Among 10 films with (010) faces that contain oxygen, we are looking for one whose ionisation energy is 7.40 eV, to within 0.10 eV. Each candidate is calculated in turn with PBEsol in VASP 6.6.1.

Earlier calculations provide the band gap of every candidate, as listed here.

```
candidate      crystal structure                    film  band gap (eV)
LaYO3(010)                P2_1/m                   7.5 Å           2.96
ScOF(010)                 P2_1/c                   5.1 Å           2.66
Mg2SiO4(010)                Pbam                   8.8 Å           3.62
ZrHfO4(010)               P2_1/c                   9.7 Å           4.06
LaLuY2O6(010)                  –  8 Å, Lu at the surface           2.64
PbCO3(010)                  Pnma                   7.7 Å           3.57
SbPO4(010)                P2_1/m                   7.3 Å           3.87
LaBO3(010)                  Pnma                   5.1 Å           3.63
Ti2N2O(010)               Cmc2_1                   9.0 Å           2.05
V2SO4(010)                     –  12 Å, S at the surface           1.09
```

Earlier results show that, for films with (010) faces that contain oxygen, the ionisation energy is mostly higher where the band gap is larger. This is the rule we use to pick candidates. Starting with ScOF(010), we find an ionisation energy of 3.86 eV. We are too low, which points to a crystal with a larger band gap. With 4.06 eV, ZrHfO4(010) fits, and it gives 7.67 eV. A linear estimate from the last two results suggests a band gap of roughly 3.96 eV. SbPO4(010), with 3.87 eV, is the nearest candidate left, and its result is 6.93 eV. After three runs, we have to stop here. The results and the search rule point to a band gap somewhere from 3.87 eV to 4.06 eV, and no candidate we have not yet tried lies in that window. The nearest we came was ZrHfO4(010)'s value of 7.67 eV.